### Adjusting pressure to obtain a given volume per atom for PbSe (rock salt)

At which pressure does the volume per atom of PbSe (rock salt) reach 27.289 Å³, within 0.100 Å³? Calculations with PET-OMAD-S in UPET 0.3.1 are used to answer this. Calculations are available at 0, 1, 2 and 4 GPa and at no other settings.

A first calculation is made at 0 GPa and returns 28.435 Å³.

It is known that pressure lowers the volume per atom. Given a value that is too high, the search turns to 2 GPa, where the result is 27.357 Å³.

Since this falls within the tolerance, the search is complete.